At what biaxial strain in the (001) plane does the Fermi velocity of Hf2NiRu (P4/mmm) reach 3.89 ×10⁵ m/s, within 0.04 ×10⁵ m/s? Calculations with PBEsol in VASP are used to answer this. Only the settings -1, 0, +1 and +2 % may be used for the runs.

The initial run is made at 0 % and gives 4.10 ×10⁵ m/s.

The value exceeds the target. As one run does not reveal the direction, −1 % is tried next, giving 4.22 ×10⁵ m/s.

Linear estimation from the last two runs suggests +1.7 %. Taking the nearest available setting, +2 %, one obtains 3.77 ×10⁵ m/s.

A straight line through the last two runs reaches the target at about +1.2 %. The nearest available setting, +1 %, gives 3.96 ×10⁵ m/s.

The target of 3.89 ×10⁵ m/s lies between the results for +1 % and +2 %, which are neighbouring settings, but neither falls within the tolerance. The closer of the two is +1 %, at 3.96 ×10⁵ m/s. A linear interpolation between them reaches the target at about +1.4 %.